Runs with PBEsol in VASP are used to find the biaxial strain in the (001) plane at which SnO2 (rutile) reaches a minimum optical phonon frequency of 137 cm⁻¹. A deviation of up to 2 cm⁻¹ is accepted. Calculations are available only at 0, +1.5, +3 and +4.5 %.

Run 1 is at +3 % and gives 127 cm⁻¹.

This value is too low. One run does not show which way to go. A second run is therefore made at +4.5 %. It gives 136 cm⁻¹.

The result at +4.5 %, 136 cm⁻¹, meets the target. No further run is needed.